# Choice of biaxial strain in the (110) plane to reach a specified volume per atom for CoNi3Si8 (Pm-3m)

The question addressed here is which biaxial strain in the (110) plane gives CoNi3Si8 (Pm-3m) a volume per atom of 13.37 Å³, to within 0.01 Å³. Runs are carried out with SevenNet-0 in SevenNet. The available runs are restricted to -0.8, 0, +0.8 and +1.6 %.

Run one is made at 0 % and gives 13.25 Å³. The value so far is too low. Since stretching a crystal usually gives it more volume, the next setting lies on the side this indicates, and +0.8 % gives 13.31 Å³. On a linear estimate from the two most recent runs, the target lies near +1.60 %. A run at +1.6 %, the nearest available setting, gives 13.37 Å³. That lies within tolerance of the target of 13.37 Å³, and the search stops after three runs.